Among 15 crystals that contain carbon, one with a mean nearest-neighbour distance of 2.2793 Å, within 0.0400 Å, is sought. Calculations use r2SCAN in GPAW, one candidate per run.

The table gives the known mean atomic mass of every candidate.

```
candidate,structure,mean atomic mass (u)
Zr2AlC,P6_3/mmc,55.4
SiC3,P-4m2,16.0
GePb5C4,Imm2,115.7
Ta3AlC2,P6_3/mmc,99.0
CO2,P3_221,14.7
GeSnPbC,P3m1,102.6
Ti3Nb3Al2C4,P-3m1,43.7
Ta3W2C5,C2/m,97.1
HfAlCN,R3m,57.9
TaMoC2,P4/mmm,75.2
TaVC2,P-6m2,64.0
Ta2NbCN2,Pm,82.5
CO2,P6_422,14.7
VWC,P3m1,82.3
HfMo2CN2,P3m1,68.4
```

The choice is guided by earlier results for crystals that contain carbon: where the mean atomic mass is higher, the mean nearest-neighbour distance is mostly larger as well.

1. The first candidate is Ta2NbCN2, with a mean nearest-neighbour distance of 2.0879 Å.
2. The result is below target. Next is GeSnPbC, with a higher mean atomic mass of 102.6 u, giving 2.3478 Å.
3. A straight line through the last two results puts the target at a mean atomic mass of about 97.3 u. Closest among those left is Ta3W2C5 (97.1 u), which gives 2.1616 Å.
4. The value is too low. Ta3AlC2, whose mean atomic mass is higher at 99.0 u, gives 2.3026 Å.

The target is met within the tolerance, and this crystal ends the search.